The question was which of 10 crystals of space group P-43m had a longitudinal speed of sound of 10.063 km/s, within 0.200 km/s. The longitudinal speed of sound was calculated for one candidate at a time with PBEsol in Quantum ESPRESSO.

Values of mean nearest-neighbour distance from earlier calculations were available for all candidates and are given below.

```json
[
  {"candidate": "V4Co4SiGe3", "mean nearest-neighbour distance (Å)": 2.3399},
  {"candidate": "Ga3InSb4", "mean nearest-neighbour distance (Å)": 2.6755},
  {"candidate": "In3BP4", "mean nearest-neighbour distance (Å)": 2.2281},
  {"candidate": "Ga3BP4", "mean nearest-neighbour distance (Å)": 2.1513},
  {"candidate": "Cu4BrCl3", "mean nearest-neighbour distance (Å)": 2.3055},
  {"candidate": "AlIn3N4", "mean nearest-neighbour distance (Å)": 2.0056},
  {"candidate": "ScB3N4", "mean nearest-neighbour distance (Å)": 1.6875},
  {"candidate": "Al3BP4", "mean nearest-neighbour distance (Å)": 2.1603},
  {"candidate": "YSc3Pt4Sb4", "mean nearest-neighbour distance (Å)": 2.7358},
  {"candidate": "B4P3N", "mean nearest-neighbour distance (Å)": 1.7811}
]
```

Among crystals of space group P-43m, a larger mean nearest-neighbour distance had mostly gone with a lower longitudinal speed of sound in earlier results. The choice was guided by this. The calculation for Al3BP4, the starting candidate, gave 8.447 km/s. The value lay below the target, so AlIn3N4, with a smaller mean nearest-neighbour distance (2.0056 Å), followed. It gave 6.126 km/s. The result for AlIn3N4 moved away from the target, against the rule of thumb, so the mean nearest-neighbour distance was not all that counted. To raise the value, ScB3N4 was calculated next, its mean nearest-neighbour distance being 1.6875 Å and thus smaller. The result was 10.081 km/s. As this crystal met the target of 10.063 km/s, it was taken as the result of the search.